**A target longitudinal speed of sound among crystals of the Cu3Au type**

Calculations with SevenNet-l3i5 in SevenNet are used to find which of 9 crystals of the Cu3Au type reaches a longitudinal speed of sound of 5.3 km/s, within 0.1 km/s. We go through the candidates one by one. Earlier calculations provide a useful starting point. The table lists the mean nearest-neighbour distance of every candidate.

```
candidate,mean nearest-neighbour distance (Å)
ScGa3,2.9159
PtW3,2.8268
Sc3Tl,3.1995
ZrIr3,2.8187
ScPd3,2.8390
Mn3Sb,2.6959
Mn3Pd,2.5624
NiIr3,2.6814
VIr3,2.7153
```

Among crystals of the Cu3Au type, a larger mean nearest-neighbour distance has mostly gone with a lower longitudinal speed of sound in earlier results. This helps us decide which candidate to try.

We begin with ScPd3. Its longitudinal speed of sound comes out as 4.7 km/s.

We are below the target, so the next crystal should have a smaller mean nearest-neighbour distance. VIr3 fits, with 2.7153 Å, and gives 5.3 km/s.

This is within the tolerance of the target, so this crystal is the one we were looking for.